We sought the crystal among 8 crystals of space group Imm2 that contain bismuth whose formation energy is 0.4393 eV/atom, within 0.0400 eV/atom. The formation energy was calculated for one candidate at a time with PBEsol in SIESTA 5.4.2. Each candidate is listed below with its known mean atomic mass.

| candidate | mean atomic mass (u) |
|---|---|
| BaSrBi | 144.64 |
| RbSrBi | 127.36 |
| GaIn2BiSb2 | 125.31 |
| TaNbBi2 | 172.95 |
| LaAl2BiO6 | 49.78 |
| SrCaBi | 112.23 |
| SrLaBi | 145.17 |
| InAgBi | 143.89 |

For crystals of space group Imm2 that contain bismuth, earlier results indicate that the formation energy is mostly higher where the mean atomic mass is higher. The choice of candidates follows this trend.

We started with SrCaBi, which gave −0.8473 eV/atom. To raise the result, the next candidate needed a higher mean atomic mass. TaNbBi2, with 172.95 u, gave 0.4553 eV/atom. It is therefore the crystal that was looked for. The search required two runs.